Search over biaxial strain in the (10-10) plane for Si3N4 (P31c): the band gap should come to 5.984 eV within 0.020 eV. Calculations: HSE06@PBE, GPAW 26.7.0. Before the calculations, each structure was relaxed using PBE. Only the settings -2.4, -1.6, -0.8 and 0 % are open for runs.

First run at 0 %: 6.098 eV. First run at an extreme setting: the value is too high. All remaining settings lie on one side of it. Next is -1.6 %, with a result of 5.930 eV. On a straight line through the last two runs, the target falls at about -1.09 %. The run at -0.8 %, closest to that, gives 6.019 eV. Neither -1.6 % nor -0.8 % gives a result within the tolerance, although the target of 5.984 eV lies between them and no setting lies between the two. The nearer result comes from -0.8 %: 6.019 eV. Interpolating linearly gives roughly -1.11 % for the setting that would hit the target.